### Which of the crystals of the Cu3Au type has the maximum zone-centre phonon frequency without LO shift we are after?

We have 9 crystals of the Cu3Au type and want one whose maximum zone-centre phonon frequency without LO shift is 295 cm⁻¹, give or take 6 cm⁻¹. The maximum zone-centre phonon frequency without LO shift is calculated with VASP 6.6.1 at the PBEsol level, one crystal at a time. The following table gives the mean atomic mass of each candidate. These values are already known.

| candidate | mean atomic mass (u) |
|---|---|
| VPd3 | 92.55 |
| ZrRh3 | 99.99 |
| ZrIr3 | 166.97 |
| ZnPt3 | 162.66 |
| BaIn3 | 120.45 |
| SrIn3 | 108.02 |
| Li3Ti | 17.17 |
| Mg3Zn | 34.57 |
| CaIn3 | 96.13 |

In earlier results for crystals of the Cu3Au type, the mean atomic mass and the maximum zone-centre phonon frequency without LO shift mostly move in opposite directions, with a higher mean atomic mass going with a lower maximum zone-centre phonon frequency without LO shift. This tells us which candidate to pick. We start with ZnPt3, whose maximum zone-centre phonon frequency without LO shift comes out as 199 cm⁻¹. We are below the target, so we go to ZrRh3, whose mean atomic mass is lower at 99.99 u. This gives 217 cm⁻¹. Since the value is too low, we look for a lower mean atomic mass. Mg3Zn has 34.57 u, and its result is 282 cm⁻¹. The last two results define a straight line that reaches the target at a mean atomic mass of about 21.49 u. Li3Ti, with 17.17 u, is the closest of the remaining crystals, and it gives 384 cm⁻¹. Let us take stock after four runs. The results and the rule we followed both point to mean atomic mass between 17.17 u and 34.57 u for the crystal we are looking for. Unfortunately, no untried candidate lies in that window, and so we stop. For the record, Mg3Zn came closest, with 282 cm⁻¹.